# Searching among point defects in crystals that contain boron for a target defect formation energy

Which of these 8 point defects in crystals that contain boron has a defect formation energy of 7.8 eV, within 0.3 eV? To answer that, the candidates were calculated one at a time with r2SCAN+rVV10 in the unnamed plane-wave code.

The table below lists the maximum shift of a host atom for each candidate, as known from earlier calculations.

| candidate | crystal structure | defect | max. shift of a host atom (Å) |
|---|---|---|---|
| BN | R3m | B vacancy, cell of 49 atoms | 0.069 |
| Mg6Zn2BN | P4/mmm | B vacancy, cell of 39 atoms | 0.137 |
| InBP2 | P3m1 | In-on-B antisite, cell of 36 atoms | 0.456 |
| BP | P6_3/mmc | P vacancy, cell of 47 atoms | 0.104 |
| Mg3BN3 | P4/mmm | B vacancy, cell of 55 atoms | 0.283 |
| B6PN5 | P31m | N interstitial, cell of 37 atoms | 0.586 |
| LaIr3B2 | P6/mmm | B vacancy, cell of 35 atoms | 0.141 |
| Sc3Al3GaIn4BN12 | P3 | In vacancy (site 3 of 4), cell of 23 atoms | 0.135 |

The choice is guided by earlier results for point defects in crystals that contain boron: in those, a larger maximum shift of a host atom mostly came with a lower defect formation energy.

1. The first candidate is the P vacancy in BP, and its defect formation energy comes out at 6.8 eV.
2. That is too low, so the next candidate should have a smaller maximum shift of a host atom: the B vacancy in BN, with a maximum shift of a host atom of 0.069 Å. It gives 7.6 eV.

That is close enough to 7.8 eV, so the search stops with this crystal.